Which of 8 crystals with the cubic perovskite structure that contain germanium has a lattice parameter a of 4.734 Å, within 0.030 Å? To answer this, candidates are calculated one after another with PBE in VASP 6.6.1.

The mean atomic mass is already known for each candidate and is listed in the table below.

| candidate | mean atomic mass (u) |
|---|---|
| GeSnTe3 | 114.8 |
| WGeCl3 | 72.6 |
| RuMoGe3 | 83.0 |
| SrGeO3 | 41.6 |
| LiGeBr3 | 63.9 |
| CdGeS3 | 56.2 |
| PdRuGe3 | 85.1 |
| GeSnSe3 | 85.7 |

For crystals with the cubic perovskite structure that contain germanium, earlier results show that a higher mean atomic mass mostly goes with a larger lattice parameter a, and the choice of candidates followed this trend. We start with GeSnSe3, which gives a lattice parameter a of 5.254 Å. Because this is too high, we move to a lower mean atomic mass and calculate CdGeS3, whose mean atomic mass is 56.2 u. This gives 4.739 Å. The search stopped here, since this crystal gives the required value within the tolerance.